The question considered here is which of 12 crystals of two elements reaches a maximum zone-centre phonon frequency without LO shift of 1142 cm⁻¹ to within 8 cm⁻¹. Calculations in the chgnet package with CHGNet 0.3.0 address it, candidate by candidate.

Earlier calculations provide the volume per atom for every candidate. These values are collected below.

```
candidate   structure  volume per atom (Å³)
ZnPt3      Cu3Au type                  15.2
GaPt3      Cu3Au type                  15.4
Ag3Pt      Cu3Au type                  17.1
CuH          wurtzite                   8.1
In3Pt2          P-3m1                  21.0
VN          rock salt                   8.8
TiN         rock salt                   9.6
NiCu           P4/mmm                  11.2
MgAg        CsCl type                  18.6
NiW            P4/mmm                  13.2
LuIn3      Cu3Au type                  24.5
LaAs        rock salt                  29.0
```

Earlier results for crystals of two elements show that those with a larger volume per atom mostly have a lower maximum zone-centre phonon frequency without LO shift. This tendency guides the choice of candidates here.

Starting with ZnPt3, the calculated maximum zone-centre phonon frequency without LO shift is 142 cm⁻¹.

To raise the result, a candidate with a smaller volume per atom is selected, namely CuH (8.1 Å³). It yields 1147 cm⁻¹.

With this result, the crystal sought has been found, the target of 1142 cm⁻¹ having been met after two runs.